To find which of 12 crystals that contain scandium reaches a band gap of 1.1 eV within 0.1 eV, the candidates are calculated in turn with PBE in CP2K 2026.2. The crystal structures used here were relaxed beforehand with PBEsol.

The mean atomic mass of each candidate is already known and is listed below.

| candidate | structure | mean atomic mass (u) |
|---|---|---|
| La4LuSc3Si4 | C2/m | 81.48 |
| YSc3AlInN6 | Cm | 37.47 |
| ScTaIn2 | Cmmm | 113.89 |
| Sc2NbPbO6 | R32 | 48.60 |
| MgSc2ZrO6 | P2_1/c | 30.14 |
| Y3Sc2InN6 | P3m1 | 46.29 |
| Y3ScO6 | P3m1 | 40.77 |
| ScGe2Sb3Te4Se4 | Cm | 98.70 |
| Sc2InN3 | Immm | 41.13 |
| Sc3TaO7 | C222_1 | 38.89 |
| YSc2AlN4 | Cm | 32.73 |
| Sc3AlO6 | Cm | 25.78 |

In earlier results for crystals that contain scandium, the band gap mostly falls as the mean atomic mass rises, so that a higher mean atomic mass goes with a smaller band gap. The candidates are chosen accordingly.

Starting with Sc3AlO6, the calculated band gap is 3.7 eV.

The result is above the target. The search therefore moves to a crystal with a higher mean atomic mass, La4LuSc3Si4 (81.48 u), which gives 0.0 eV.

The result is below the target. The search therefore moves to a crystal with a lower mean atomic mass, Sc2NbPbO6 (48.60 u), which gives 0.0 eV.

Since the value is too low, a candidate with a lower mean atomic mass is chosen next. This is MgSc2ZrO6, whose mean atomic mass is 30.14 u, and its result is 3.8 eV.

The last two results, joined by a straight line, meet the target at a mean atomic mass of about 43.26 u. Of the remaining crystals, Sc2InN3 (41.13 u) is closest. It gives 1.1 eV.

The search is complete after five runs, because this crystal matches the target within the tolerance.